For Al (hcp), the goal is a strain normal to the plane of −0.9 % within 0.1 %, and the biaxial strain in the (0001) plane that gives it is sought through PBEsol calculations in GPAW. Only the settings -1, -0.5, +0.5 and +1 % were available for the runs.

The first run, at −1 %, gives 1.5 %. With the value too high, the choice of the next setting follows from the fact that a crystal that is stretched in a plane usually gets thinner across it. It is −0.5 %, with a result of 0.6 %. The last two runs, joined by a straight line, point to about +0.33 %. The run is made at +0.5 %, the nearest available setting, with a result of −0.4 %. Drawing a straight line through the last two results puts the target at about +1.00 %. Of the available settings, +1 % is nearest, and it gives −0.9 %. That result lies close enough to −0.9 %, so no further run is needed.